### The mean nearest-neighbour distance across crystals that contain aluminium and a match to the target

To find which of 13 crystals that contain aluminium has a mean nearest-neighbour distance within 0.0400 Å of 1.9329 Å, I calculated the candidates in turn with LDA, using ABINIT.

I already had the mean atomic mass for all of them:

```
candidate     structure  mean atomic mass (u)
AlInP2             P3m1                  50.9
GaAlN2             P3m1                  31.2
Ba2AlGaSi2H2         Cm                  53.7
AlBN2               R3m                  16.5
ZrAlPd2         Heusler                  82.8
InAlN2           Pmn2_1                  42.5
AlGa2As3           P3m1                  65.2
AlPt5P           P4/mmm                 147.6
Al3BN4             P3m1                  18.5
GaAlN2           Pmn2_1                  31.2
BaAlSiH            P3m1                  48.4
ScAl4GaN6          P3m1                  25.6
Al4Cu            I4/mmm                  34.3
```

Earlier results for crystals that contain aluminium show that those with a higher mean atomic mass mostly have a larger mean nearest-neighbour distance, so I used that to guide my choice.

1. I began with AlPt5P and found a mean nearest-neighbour distance of 2.5054 Å.
2. The result exceeded the target, and a candidate with a lower mean atomic mass was chosen, ZrAlPd2 at 82.8 u. This gave 2.7417 Å.
3. This didn't follow the rule: ZrAlPd2 took me further from the target. Evidently mean atomic mass doesn't decide everything, so I continued. To lower the result, AlBN2, with a lower mean atomic mass of 16.5 u, is calculated next: 1.6406 Å.
4. A linear estimate from the two latest results gives a mean atomic mass near 34.1 u. I picked Al4Cu, whose mean atomic mass of 34.3 u is closest, and found 2.6484 Å.
5. From a linear estimate based on the last two results, the target should be near a mean atomic mass of 21.7 u. The closest remaining candidate is Al3BN4, at 18.5 u, which gave 1.7448 Å.
6. The last two points, on a straight line, suggest a mean atomic mass of about 21.8 u. Among those left, ScAl4GaN6 is nearest with 25.6 u. It came out at 1.8954 Å.

So this is the crystal I was looking for, and I stopped after six runs.